Which of 11 crystals that contain tantalum has an elastic constant C11 of 318.5 GPa, within 9.0 GPa? The elastic constant C11 is calculated for one candidate at a time with MACE-MPA-0 in MACE 0.3.16. For each candidate, the volume per atom is known from earlier calculations. The values follow.

| candidate | volume per atom (Å³) |
|---|---|
| TiTaW2 (P4/mmm) | 16.582 |
| TiTaC (R3m) | 13.484 |
| TaCo2Cu (P3m1) | 13.225 |
| Ta5Nb5N12 (P321) | 11.280 |
| Ta2Al3Co (R-3m) | 14.814 |
| TaNb2VC3 (R3m) | 11.870 |
| Ta3Ir3SiGe2 (P-6) | 15.361 |
| Ta3Cr3C4 (P3m1) | 11.011 |
| TaNb3C3 (R3m) | 12.528 |
| Ta2Nb2VC5 (R3m) | 10.904 |
| ZrTaN2 (P-6m2) | 11.362 |

Earlier data on crystals that contain tantalum link the volume per atom to the elastic constant C11. A larger volume per atom there mostly means a lower elastic constant C11. This directs the search.

TiTaW2 is calculated first. It gives 286.1 GPa. The result is below the target. The next candidate should have a smaller volume per atom. Ta3Ir3SiGe2, at 15.361 Å³, gives 320.0 GPa. This crystal is the one sought. The search ends.